A screen of crystals of space group P2/c by bulk modulus

The aim is to find, among 10 crystals of space group P2/c, a crystal whose bulk modulus is 153 GPa to within 5 GPa. Candidates were calculated one after another using PBEsol in VASP.

The following table lists the formation energy of each candidate, taken from earlier calculations.

```
candidate  formation energy (eV/atom)
TaInO4                          -2.44
ZnWO4                           -2.00
HfGeO4                          -2.62
TaGaO4                          -2.53
ZnWSe4                          -0.19
YTaO4                           -3.37
ZnOsO4                          -1.12
ScNbO4                          -3.20
YNbO4                           -3.30
ZnWS4                           -0.39
```

Within crystals of space group P2/c, the formation energy and the bulk modulus have mostly moved in opposite directions in earlier results, those with a higher formation energy having a lower bulk modulus. The next candidate is chosen accordingly.

1. For ZnWO4, the first candidate, the calculated bulk modulus is 159 GPa.
2. To lower the result, a candidate with a higher formation energy is needed. ZnOsO4, at -1.12 eV/atom, gives 155 GPa.

The result falls within the tolerance, so this crystal is the one that was looked for, and the search ends after two runs.